# Ta2NbRu4W (P4mm): determination of the pressure that yields a specified density

Calculations with r2SCAN in VASP 6.6.1 were used to establish at which pressure the density of Ta2NbRu4W (P4mm) comes to 14.25 g/cm³, with a tolerance of 0.02 g/cm³. Calculations are available only at 0, 2, 4 and 8 GPa.

The first run, at 4 GPa, gave 14.04 g/cm³. It is known that pressure raises the density. Because the current value is too low, 8 GPa was chosen next, and it yielded 14.24 g/cm³. This lies within the tolerance, and the search was completed.